# Adjusting the thickness of a film with (100) faces to set the band gap of Sr5TeSe4 (I4/m)

To determine at which thickness of a film with (100) faces the band gap of Sr5TeSe4 (I4/m) comes to 1.80 eV (within 0.01 eV), we performed a series of PBEsol calculations with VASP 6.6.1. Runs can be carried out only at 5, 9.9, 14.9 and 19.9 Å, with no intermediate settings.

At 9.9 Å, the initial run returns 1.97 eV. With the value above the target and only one point available, we added a run at 5 Å, which yields 2.44 eV. The value moved away from the target. Going in the opposite direction, to 19.9 Å, gives 1.80 eV. This value is within the tolerance, so the search ends after three runs.